# How the biaxial strain in its plane controls the mean nearest-neighbour distance of BiSbTe3 (single layer)

Here the task is to find which biaxial strain in its plane gives BiSbTe3 (single layer) a mean nearest-neighbour distance of 3.082 Å, within 0.003 Å, and LDA calculations in VASP do the work. What we have to work with is a fixed set of settings, namely 0, +1.5, +3 and +6 %.

First we try 0 %. That gives 3.023 Å. The value so far is too low, and since stretching a crystal usually moves its atoms apart, the next setting to try is +1.5 %, which gives 3.037 Å. Following a straight line through the last two results lands us near +6.3 %. Running at the closest setting, +6 %, we get 3.080 Å. That is within the tolerance of the target, so the search stops here.

To keep track of everything, the table below collects every run described above, in the order it was made.

| strain (%) | mean nearest-neighbour distance (Å) |
|---|---|
| 0 | 3.023 |
| 1.5 | 3.037 |
| 6 | 3.080 |